# Searching among crystals with the rock-salt structure for a chosen minimum direct gap

We search 11 crystals with the rock-salt structure for one with a minimum direct gap of 5.0 eV, give or take 0.3 eV, running r2SCAN in GPAW for one candidate at a time. The structures come from an earlier relaxation with PBE, a different method from the one used here. Each candidate comes with a known mean atomic mass, as follows:

| candidate | mean atomic mass (u) |
|---|---|
| CdS | 72 |
| PbTe | 167 |
| BeO | 13 |
| NaF | 21 |
| CsI | 130 |
| ScN | 29 |
| AgBr | 94 |
| NaBr | 51 |
| LiF | 13 |
| GeTe | 100 |
| NaCl | 29 |

For crystals with the rock-salt structure, earlier results link a higher mean atomic mass to a smaller minimum direct gap in most cases. That guides which candidate comes next. Starting candidate BeO. Result: 9.4 eV. Since the value is too high, we try CdS, which has a higher mean atomic mass (72 u). Result: 2.2 eV. Linear estimate: a mean atomic mass of about 49 u. Nearest remaining candidate: NaBr (51 u). Result: 4.9 eV. This crystal fits 5.0 eV, so the search closes after three runs.